Our goal: tune the biaxial strain in the (11-20) plane until the density of Sc2Zn2O5 (P6_3/mmc) comes to 4.493 g/cm³, to within 0.005 g/cm³. Each run is a PBE calculation done in VASP. Keep in mind that runs are possible only at -2.25, -1.5, -0.75 and 0 %, and at no other setting.

We begin at 0 %, which gives 4.391 g/cm³.

The value so far is too low. We know that stretching a crystal usually lowers its density, so the next setting should be on the side this points to. That is -1.5 %, and it gives 4.458 g/cm³.

Putting a straight line through the last two results puts the target at roughly -2.28 %. The closest setting is -2.25 %, and there we get 4.491 g/cm³.

That is within the tolerance, and the search stops after three runs.

For reference, the table collects all of those runs in sequence.

```
strain (%),density (g/cm³)
0,4.391
-1.5,4.458
-2.25,4.491
```